### The shear modulus of crystals of space group Pmmm: a search for a given value

To identify which of 8 crystals of space group Pmmm reaches a shear modulus of 117 GPa within 8 GPa, the shear modulus is calculated candidate by candidate with PBEsol as implemented in VASP.

Earlier calculations provide the volume per atom for each candidate, as summarized below.

```
candidate    volume per atom (Å³)
CoNiRu2                     11.84
YSc2InN4                    12.37
TiNbCu2                     14.06
CoNiMo2                     12.61
BaSrHfTiO6                  13.13
Mg3CdTe2Se2                 23.61
HfTiB4                       9.11
HfTaB4                       9.35
```

Earlier results indicate that, within crystals of space group Pmmm, the shear modulus mostly falls as the volume per atom rises: those with a larger volume per atom have a lower shear modulus. The search was directed on this basis. The first crystal examined is HfTaB4, and its shear modulus is 241 GPa. The value is too high, and TiNbCu2, having a larger volume per atom of 14.06 Å³, is therefore examined. It gives 53 GPa. Linear estimation based on the previous two results points to a volume per atom of about 12.46 Å³. Accordingly, YSc2InN4, with 12.37 Å³, is calculated next, giving 118 GPa. The target of 117 GPa is reached within the tolerance, and the search was completed after three runs with this crystal.